Locating a target minimum direct gap among crystals of space group Pmn2_1

The question here is which of 14 crystals of space group Pmn2_1 has a minimum direct gap of 2.46 eV, within 0.07 eV. The minimum direct gap is calculated with r2SCAN+rVV10 in VASP 6.6.1, one candidate at a time. These calculations start from structures previously relaxed with rev-vdW-DF2. We already know the mean atomic mass of every candidate, as the table below shows.

| candidate | mean atomic mass (u) |
|---|---|
| GeSnS2 | 64 |
| Sn2SeS | 87 |
| Ge2BrN | 60 |
| GeSnSe2 | 87 |
| Mo2TeS3 | 69 |
| SnPbTe2 | 145 |
| GePbPBr | 98 |
| SnO | 67 |
| GePbSeS | 98 |
| GeSnO2 | 56 |
| PbO | 112 |
| SnPbTeS | 121 |
| Ge2SeS | 64 |
| Mo2Te3Se | 109 |

Earlier results for crystals of space group Pmn2_1 show that those with a higher mean atomic mass mostly have a smaller minimum direct gap. This guides the choice of the next candidate.

A first calculation for GePbSeS yields a minimum direct gap of 0.62 eV. The value lies below the target, so the next candidate should have a lower mean atomic mass. We choose GeSnO2 (56 u) and obtain 2.45 eV. This is the crystal that was sought, so the search ends here.